### Which pressure gives Ge6Te3Se2S (C2/m) the wanted mean nearest-neighbour distance

To find the pressure at which the mean nearest-neighbour distance of Ge6Te3Se2S (C2/m) is 2.748 Å, within 0.004 Å, I ran a series of calculations with PBE in GPAW. The settings open to us are 0, 1.5, 3 and 6 GPa, and no other values can be run.

The first run, at 0 GPa, gave 2.833 Å. The value so far was too high, and since pressure usually brings the atoms closer together, the next setting had to lie on the side that corrects this. I chose 3 GPa, which gave 2.786 Å.

A linear estimate from the last two runs gives roughly 5.4 GPa, and since 6 GPa is the nearest available setting, I ran that and obtained 2.746 Å. Since this lies within the tolerance, the search was complete after three runs.